## Matching a target longitudinal speed of sound among crystals of space group I-42d

Calculations with PET-OMat-S in UPET were made for one candidate after another, to find among 11 crystals of space group I-42d one with a longitudinal speed of sound of 4.3 km/s within 0.1 km/s. Each candidate was listed with its mean atomic mass, which was known beforehand.

| candidate | mean atomic mass (u) |
|---|---|
| LiAlTe2 | 72 |
| LiGaS2 | 35 |
| AgPN2 | 42 |
| CdSnP2 | 73 |
| Hg2SeS | 128 |
| KNiO2 | 32 |
| NaInS2 | 50 |
| In2AsP | 84 |
| Si2PbN4 | 46 |
| In2GeTe | 107 |
| Tl2GeTe | 152 |

Among crystals of space group I-42d, a higher mean atomic mass had mostly gone with a lower longitudinal speed of sound in earlier results, and the candidates were chosen accordingly.

1. In2GeTe was calculated first and gave 3.4 km/s.
2. The result fell short of the target, and CdSnP2, whose mean atomic mass was 73 u, was chosen for its lower mean atomic mass. It gave 4.5 km/s.
3. From the last two results, a straight line gave a mean atomic mass of roughly 79 u for the target. In2AsP, with 84 u, was nearest among those left and gave 4.3 km/s.

With this result, the crystal that had been sought was found after three runs.